### Matching a target formation energy within crystals that contain manganese

We search among 9 crystals that contain manganese for a crystal with a formation energy of -0.3469 eV/atom, within 0.0300 eV/atom. We calculate the formation energy for one candidate at a time with PBEsol in ABINIT 10.8.3. The table below lists the mean atomic mass, which we know in advance for all candidates.

```
candidate,structure,mean atomic mass (u)
MnN,wurtzite,34.5
MnRh2Sn,Heusler,94.9
MnN,rock salt,34.5
Mn2AlB2,Cmmm,31.7
MnAg2Sn,Heusler,97.3
Mn2InB2,Cmmm,49.3
MnHg,CsCl type,127.8
VMnB2,Amm2,31.9
VMnSi2,P2_1,40.5
```

The choice follows a trend from earlier results: among crystals that contain manganese, a higher mean atomic mass mostly comes with a higher formation energy.

The first candidate is Mn2AlB2, whose formation energy comes out at -0.5271 eV/atom. The result lies below the target, which points to Mn2InB2 with its higher mean atomic mass of 49.3 u. It yields -0.2334 eV/atom. From a straight line through the two most recent results, the target corresponds to a mean atomic mass of about 42.5 u. The closest remaining crystal is VMnSi2 (40.5 u), with a result of -0.5124 eV/atom. The results to date and the search rule narrow the mean atomic mass of the wanted crystal to the range from 40.5 u to 49.3 u. No candidate that we have not yet tried falls within it, so the search stops after three runs. The closest value comes from Mn2InB2, at -0.2334 eV/atom.